Search log for ZrSb2 (Fddd): which biaxial strain in the (100) plane gives a volume per atom of 22.44 Å³, with a tolerance of 0.03 Å³? Each point is a MACE-MPA-0 calculation in MACE 0.3.16. Of all possible settings, only -2.25, -1.5, -0.75 and 0 % can be used in a run.

Run 1, at 0 %, comes out at 22.99 Å³. Result too high at this point. It is known that stretching a crystal usually gives it more volume. Following that, -0.75 % was tried and gave 22.79 Å³. The target should fall at about -2.06 %, going by a straight line through the last two runs. -2.25 % is the nearest available choice and gives 22.44 Å³. That is within tolerance, so the search stops here.